Among 10 crystals that contain magnesium, I searched for a shear modulus of 88.05 GPa within 3.00 GPa, running LDA in GPAW for one candidate at a time. Each candidate already has a calculated volume per atom from earlier work. These are the values:

| candidate | structure | volume per atom (Å³) |
|---|---|---|
| MgO | Pm-3n | 14.073 |
| Mg2Ge | antifluorite | 20.732 |
| LiMgRhSn | F-43m | 15.509 |
| MgZnGe2O6 | R3 | 9.563 |
| MgAgPdSn | F-43m | 16.901 |
| Mg3ZnO4 | Pm-3m | 9.095 |
| MgAgSn | half-Heusler | 21.462 |
| Mg3PbS4 | Pm-3m | 19.403 |
| Li5Mg3 | Cmmm | 18.987 |
| MgZnS2 | P-4m2 | 20.127 |

Earlier results for crystals that contain magnesium show that those with a larger volume per atom mostly have a lower shear modulus. That guides the choice here.

Starting with Li5Mg3, the shear modulus comes out as 12.05 GPa.

Since the value is too low, a smaller volume per atom is needed. Mg3ZnO4, with 9.095 Å³, gives 119.55 GPa.

The result is too high. MgO, whose volume per atom is 14.073 Å³ and so larger, gives 34.01 GPa.

Fitting a line through the last two results gives a volume per atom of roughly 10.928 Å³. Of the remaining crystals, MgZnGe2O6 comes closest with 9.563 Å³, and gives 88.41 GPa.

That is close enough to 88.05 GPa to be within the tolerance, so this crystal is the one sought.